The goal is a Young's modulus of 208 GPa, within 10 GPa. There are 13 crystals of space group R-3m to choose from, and each is calculated with PET-MAD-S 1.6 in UPET only when needed.

The table below lists the mean nearest-neighbour distance of every candidate, taken from earlier calculations.

| candidate | mean nearest-neighbour distance (Å) |
|---|---|
| ZrMoN2 | 2.2253 |
| ZnGeTe2 | 2.9026 |
| Ta2Nb3C5 | 2.2355 |
| HfTi2Nb2N5 | 2.1625 |
| Si2CN | 2.0383 |
| K4CdAs2 | 2.9941 |
| ZrCdN2 | 2.2877 |
| CaPbF4 | 2.4023 |
| MgSn2As2 | 2.7762 |
| ZnGeSe2 | 2.7069 |
| Ag4AsCl | 2.6689 |
| KSn2As2 | 2.8253 |
| NaInF4 | 2.1717 |

To pick the next candidate, we use a trend seen in earlier results for crystals of space group R-3m: a larger mean nearest-neighbour distance mostly comes with a lower Young's modulus. Starting with ZnGeSe2, the result is 86 GPa. Too low. A smaller mean nearest-neighbour distance is needed, so CaPbF4 (2.4023 Å) is next, giving 78 GPa. Moving to CaPbF4 took the value away from the target. Since mean nearest-neighbour distance does not tell the whole story, the search continues. Since the result is too low, we pick a crystal with a smaller mean nearest-neighbour distance, namely Si2CN (2.0383 Å), and get 363 GPa. Taking a straight line through the last two points, the target falls at a mean nearest-neighbour distance of about 2.2363 Å. Nearest among the rest is Ta2Nb3C5 at 2.2355 Å, giving 323 GPa. Since the result is too high, we pick a crystal with a larger mean nearest-neighbour distance, namely ZrCdN2 (2.2877 Å), and get 210 GPa. Since the result lies within the tolerance, the search is over and this crystal is the one sought.